### Finding a crystal with a wanted formation energy among crystals that contain mercury

This search goes through 16 crystals that contain mercury looking for a formation energy of -0.52 eV/atom within 0.03 eV/atom. The formation energy of each candidate comes from a separate PET-OMAD-S calculation in UPET.

Each candidate's mean atomic mass is available from the outset and is listed below.

| candidate | mean atomic mass (u) |
|---|---|
| LuAlHgC2 (P-4m2) | 85.3 |
| GaAgHg2S4 (Pmn2_1) | 88.4 |
| ZnCd3Hg2Se5S (P3m1) | 102.6 |
| ZnCdHgS3 (Imm2) | 79.1 |
| Au2HgSiTe4 (I-42m) | 141.6 |
| HgPb2TeS2 (P3m1) | 134.5 |
| Mg2HgTe2Se (I-4m2) | 97.2 |
| Zn2HgS3 (P3m1) | 71.3 |
| Hg4PbSe2S3 (I4mm) | 126.4 |
| Cd3HgTeSe3 (P3m1) | 112.8 |
| ZnHgS2 (R3m) | 82.5 |
| Na2HgSI (P4/mmm) | 81.1 |
| Hg6Te2SeS3 (P3m1) | 136.2 |
| HfHg2Se4 (I-4) | 127.9 |
| Hg6Sn2TeSe7 (Pm) | 132.6 |
| ZnCd4HgTe6 (Pm) | 123.4 |

Among crystals that contain mercury, a higher mean atomic mass has mostly gone with a higher formation energy in earlier results, and the search uses this to choose candidates.

1. We start with HgPb2TeS2, which gives -0.27 eV/atom.
2. That is too high, so we move to a crystal with a lower mean atomic mass: Cd3HgTeSe3, at 112.8 u. It gives -0.43 eV/atom.
3. The last two results, joined by a straight line, point to a mean atomic mass near 100.6 u. Running ZnCd3Hg2Se5S, whose mean atomic mass of 102.6 u is the nearest among those left, gives -0.44 eV/atom.
4. Too high, so we pick a candidate with a lower mean atomic mass. GaAgHg2S4 has 88.4 u and gives -0.36 eV/atom.
5. The rule of thumb did not hold for GaAgHg2S4, whose result moved away from the target. So mean atomic mass alone does not decide it. We need to come down, so we try ZnCdHgS3, whose mean atomic mass of 79.1 u is lower. The calculation gives -0.53 eV/atom.

This is the crystal we were looking for, and the search ends here.